The density of GeSiC2 (R3m) as a function of biaxial strain in the (11-20) plane

The aim is the biaxial strain in the (11-20) plane that brings the density of GeSiC2 (R3m) to 4.63 g/cm³ within 0.01 g/cm³. The calculations use optB88-vdW in CP2K 2026.2. Calculations are available only at -1, -0.5, 0, +0.5 and +1 %.

The calculation at +0.5 %, the starting point, gives 4.51 g/cm³. The value so far is too low. Since stretching a crystal usually lowers its density, the next run used 0 %, which gave 4.55 g/cm³. A straight line through the last two runs reaches the target at about -1.00 %. The nearest available setting, -1 %, gives 4.63 g/cm³. This result lies within the tolerance, which ends the search after three runs.